At what share of W replaced by Mn does Ni3W4 (Fmm2) attain a distance to the site's neighbours of 2.7774 Å, to within 0.0060 Å? Calculations with PBE in the unnamed plane-wave code are used to answer this. Calculations are available only at the following settings: 0, 6.25, 12.5 and 25 %.

Starting at 6.25 %, one obtains 2.7443 Å.

The value is too low. Since one run alone does not indicate the direction, a further calculation is performed at 25 %. It yields 2.6521 Å.

The last step moved away from the target. The next run is therefore made on the other side, at 0 %, and gives 2.7788 Å.

This agrees with the target of 2.7774 Å within the tolerance, and the search ends after three runs.